## Finding the right share of S replaced by Se for a chosen mean nearest-neighbour distance in PtS2 (single layer)

At which share of S replaced by Se does the mean nearest-neighbour distance of PtS2 (single layer) reach 2.4709 Å, within 0.0040 Å? Calculations with PBE in CP2K can answer this. Runs were possible at a fixed set of settings only. These were 0, 37.5, 62.5, 75 and 100 %.

A first calculation at 62.5 % gives 2.4582 Å. That is too low. One run does not show which way to go, so we try 0 %. It gives 2.4079 Å. A straight line through the last two runs hits the target at about 78 %. The nearest available setting is 75 %. It gives 2.4805 Å. The search ends without a match. The target of 2.4709 Å lies between the results for 62.5 % and 75 %, two neighbouring settings. Neither result is within the tolerance. The closest is 75 %, with 2.4805 Å. A straight line between the two results reaches the target at about 70 %.